# Which biaxial strain in the (001) plane gives HoAuSn (half-Heusler) the wanted volume per atom

Question: for which biaxial strain in the (001) plane is the volume per atom of HoAuSn (half-Heusler) equal to 24.990 Å³, within 0.040 Å³? I settle it with calculations at the PBEsol level in VASP. For the calculations, I am limited to 0, +1, +2 and +3 %.

I start at 0 %, which gives 24.721 Å³. So far the value is too low. From physics, stretching a crystal usually gives it more volume. I therefore continue with +1 %, and the result is 24.990 Å³. I am now within the tolerance of the target and stop after two runs.